### Finding the thickness of a hydrogen-capped film with (11-20) faces that sets the electron affinity of Si3Ge (R3m)

For Si3Ge (R3m) we seek the thickness of a hydrogen-capped film with (11-20) faces that brings its electron affinity to 3.37 eV, allowing a tolerance of 0.03 eV. The calculations are run with HSE06@PBE in GPAW. All geometries were taken from earlier relaxations with r2SCAN. Runs are available at 3.9, 7.8, 11.6 and 15.5 Å only, so the answer must be sought among these settings.

The first run, at 7.8 Å, gives 3.18 eV. Too low so far. To learn which way the value moves, we add a run at 3.9 Å, which yields 2.59 eV. The direction was wrong, so 15.5 Å, on the opposite side, comes next, giving 3.42 eV. With the target bracketed by 7.8 Å and 15.5 Å, the next trial is at 11.6 Å, which returns 3.35 eV. This is within the tolerance, so the search stops here.

The runs described above are listed in the table below, in the order in which they were carried out.

| thickness (Å) | electron affinity (eV) |
|---|---|
| 7.8 | 3.18 |
| 3.9 | 2.59 |
| 15.5 | 3.42 |
| 11.6 | 3.35 |